**Finding the isotropic strain that gives GaN (wurtzite) the wanted energy above the undeformed crystal**

We want the isotropic strain at which GaN (wurtzite) has an energy above the undeformed crystal of 10 meV/atom, within 1 meV/atom. The calculations for this are done with PBE in the unnamed code. Only the settings +1.3, +1.47, +2.32 and +3.14 % can be used for the runs, so we have to pick from this list.

The calculation at +3.14 % comes first and gives 50 meV/atom. The current result is too high. We can use what we know, namely that the energy rises as the crystal is deformed further, to pick +1.47 % as the next setting. It gives 12 meV/atom.

That was the right direction, but we are still short of the target. Going on to +1.3 % gives 9 meV/atom. So the answer is +1.3 %, where the value is 9 meV/atom. That took three runs in all.

For an overview, the following table collects all the runs in the order they were carried out.

| strain (%) | energy above the undeformed crystal (meV/atom) |
|---|---|
| 3.14 | 50 |
| 1.47 | 12 |
| 1.3 | 9 |